# Exercise: screening crystals of three elements for a target maximum zone-centre phonon frequency without LO shift

Problem: which of 9 crystals of three elements has a maximum zone-centre phonon frequency without LO shift of 342 cm⁻¹, within 20 cm⁻¹? We calculate the maximum zone-centre phonon frequency without LO shift one candidate at a time, with HSE06 in the unnamed plane-wave code. Before starting, we collect the mean nearest-neighbour distance of each candidate. These results come from earlier calculations and appear in the table below.

| candidate | mean nearest-neighbour distance (Å) |
|---|---|
| LaLuS3 (Pnma) | 2.6894 |
| Sr2SiO4 (I4/mmm) | 2.0240 |
| Ti2Pb2O5 (P4/mmm) | 2.1277 |
| MgCdS2 (P4/mmm) | 2.6715 |
| ZrV3C4 (Pm-3m) | 2.1375 |
| Al2NiPt (Heusler) | 2.5758 |
| V2FeMo (Heusler) | 2.5464 |
| B2AsN (P-4m2) | 1.7716 |
| Al2NiRh (Heusler) | 2.5361 |

We can use a trend found in earlier results for crystals of three elements. In these crystals, the maximum zone-centre phonon frequency without LO shift is mostly lower where the mean nearest-neighbour distance is larger. That guides our choice.

The search begins with B2AsN, which gives 889 cm⁻¹. This is too high. So we choose a crystal with a larger mean nearest-neighbour distance: Al2NiRh, with 2.5361 Å. It gives 334 cm⁻¹. This is within the tolerance. So this crystal is the one we were looking for.